**Screening crystals that contain silicon for maximum zone-centre phonon frequency without LO shift**

The aim is a crystal among 11 crystals that contain silicon whose maximum zone-centre phonon frequency without LO shift is 861.1 cm⁻¹, within 6.0 cm⁻¹. The maximum zone-centre phonon frequency without LO shift is obtained with PET-OMat-S in UPET 0.3.1 for one candidate after another.

Earlier calculations give the mean nearest-neighbour distance for every candidate, as listed below.

<table>
<tr><th>candidate</th><th>mean nearest-neighbour distance (Å)</th></tr>
<tr><td>TiTaCo2Si2 (P2_1/m)</td><td>2.392</td></tr>
<tr><td>FePtSi4 (R-3m)</td><td>2.328</td></tr>
<tr><td>Si3Sn5 (R3m)</td><td>2.633</td></tr>
<tr><td>Ti2IrSi2 (P4/mbm)</td><td>2.473</td></tr>
<tr><td>LaCoAgSi2 (I-4m2)</td><td>2.614</td></tr>
<tr><td>WSiGe (P4/nmm)</td><td>2.616</td></tr>
<tr><td>Nb4Zn3Ga6Si3 (Pmm2)</td><td>2.641</td></tr>
<tr><td>Al7Si (P4/mmm)</td><td>2.814</td></tr>
<tr><td>Ta3Si3C5 (Cm)</td><td>1.932</td></tr>
<tr><td>Co2NiIrSi8 (R3m)</td><td>2.323</td></tr>
<tr><td>Ti3WSi8 (Amm2)</td><td>2.495</td></tr>
</table>

Earlier data on crystals that contain silicon show that the maximum zone-centre phonon frequency without LO shift is mostly lower where the mean nearest-neighbour distance is larger. This holds for crystals that contain silicon and directs the search.

The first candidate is WSiGe, with a maximum zone-centre phonon frequency without LO shift of 386.4 cm⁻¹.

Too low, so the search moves to a smaller mean nearest-neighbour distance. Ta3Si3C5, with 1.932 Å, gives 857.3 cm⁻¹.

After two runs, Ta3Si3C5 gives 857.3 cm⁻¹, which meets the target of 861.1 cm⁻¹.